**Which of the crystals that contain tantalum has the wanted transverse speed of sound**

The task is to find, among 12 crystals that contain tantalum, one whose transverse speed of sound is 3.44 km/s, within 0.05 km/s. I calculate candidates one by one with PET-OMat-S in UPET. We already have the volume per atom for every candidate from earlier calculations. They are:

| candidate | structure | volume per atom (Å³) |
|---|---|---|
| TaNbCrC3 | Imm2 | 10.7 |
| Ta2Ni3Ru3 | Pmmm | 13.6 |
| MgTa2O6 | Cmmm | 11.8 |
| TaW2Mo2 | C2/m | 16.4 |
| Ta2Co3Ru3 | Pmmm | 13.5 |
| Ta2WMoC4 | Amm2 | 11.0 |
| TaV4RuO12 | Cmmm | 10.8 |
| Ta3Si4Ge2 | C2 | 15.3 |
| TiTaO4 | Pnc2 | 11.4 |
| TiTa5C2N4 | Cm | 11.6 |
| TiTaNb2Rh4 | Amm2 | 15.8 |
| HfTaVN3 | P3m1 | 10.5 |

I let earlier results for crystals that contain tantalum guide the choice. In those, the transverse speed of sound is mostly lower where the volume per atom is larger. I start with TiTa5C2N4, which gives 3.65 km/s. Too high, so I move to a larger volume per atom. Ta2Co3Ru3 has 13.5 Å³ and comes out at 2.90 km/s. A straight line through the last two results puts the target at a volume per atom of about 12.1 Å³. Of the crystals left, MgTa2O6 comes nearest (11.8 Å³), and it gives 3.43 km/s. This meets the target 3.44 km/s within the tolerance, and the search ends with this crystal.